### Which pressure brings the density of KSbF6 (P4_2/mcm) to a set value

Using PET-OMat-S in UPET, we calculate the density of KSbF6 (P4_2/mcm) at several values of the pressure until it reaches 3.203 g/cm³, within 0.050 g/cm³. Calculations are available only at 0, 2.5, 5 and 10 GPa, so the answer has to be chosen from among these settings.

A first calculation at 10 GPa yields 4.101 g/cm³. The result up to now is too high. It is known that pressure raises the density, so the setting should be changed in that sense, and we therefore try 2.5 GPa, obtaining 3.540 g/cm³. On a straight line through the last two points, the target lies at about −2.0 GPa. The closest setting we can use is 0 GPa, and there the result is 3.194 g/cm³. This is within the tolerance, so the search ends here after three runs.